Here the task is to find the pressure that brings the lattice parameter a of SiGe (Cm) to 12.918 Å, with a tolerance of 0.004 Å. The runs are done with PBEsol in VASP. My calculations are limited to the following settings: 0, 0.5, 1 and 1.5 GPa.

The first run, at 0 GPa, gives 12.995 Å. So far the result is too high, and I know that pressure usually shortens the lattice parameters. That points me to 0.5 GPa. It gives 12.968 Å. A linear estimate based on the last two runs points to about 1.43 GPa. At 1.5 GPa, the nearest available setting, the result is 12.918 Å. At 1.5 GPa, with 12.918 Å, the target of 12.918 Å is met after three runs.